## Exercise: the biaxial strain in the (0001) plane that gives YScAlN3 (P3m1) a chosen minimum direct gap

Find the biaxial strain in the (0001) plane at which YScAlN3 (P3m1) has a minimum direct gap of 1.49 eV, within 0.01 eV. The runs use PW91 in GPAW. Runs are possible only at -3, -2, -1 and 0 %.

We begin at 0 % and obtain 1.56 eV.

Too high already at the end setting: this leaves only the settings on one side. Trying -2 % next gives 1.49 eV. This matches 1.49 eV within the tolerance, which ends the search.